Which of 15 crystals that contain oxygen has a minimum direct gap of 1.1 eV, within 0.1 eV? To answer this, the minimum direct gap of one candidate after another is calculated with vdW-DF-C09 in SIESTA 5.4.2.

For each candidate, the formation energy has been computed before. The following table lists these values.

| candidate | structure | formation energy (eV/atom) |
|---|---|---|
| Ba2LaSbO6 | R-3 | −2.94 |
| SiGePb2O8 | C2/m | −1.54 |
| MgSc2SiO6 | P-6m2 | −3.22 |
| KV2HO6 | R3 | −2.20 |
| TiO2 | fluorite | −3.17 |
| PbTiO3 | cubic perovskite | −2.60 |
| Al2MoO6 | P-31m | −2.72 |
| Ba2TaAlO6 | Fm-3m | −3.50 |
| V2AgHO6 | R3 | −1.84 |
| SrHfSnPbO6 | P4/mmm | −2.62 |
| MgSn7O8 | R3m | −1.50 |
| MgAl2SiO6 | P-6m2 | −2.70 |
| MoO3 | Pnma | −2.06 |
| Ba2SrSn3O9 | Cmmm | −2.43 |
| TiO2 | P2_1/c | −3.39 |

In earlier results for crystals that contain oxygen, candidates with a higher formation energy have mostly had a smaller minimum direct gap. This is used here to narrow the choice.

We begin with Al2MoO6, for which the calculation gives 2.1 eV. Since the last result is too high, MoO3 is chosen next for its higher formation energy of −2.06 eV/atom. The calculation gives 2.4 eV. The result for MoO3 moved away from the target, contrary to the rule of thumb, so the formation energy is evidently not all that counts. The search continues. To bring the value down toward the target, we move to a higher formation energy with MgSn7O8, whose formation energy is −1.50 eV/atom. Its result is 1.1 eV. This crystal meets the requirement, and the search is complete after three runs.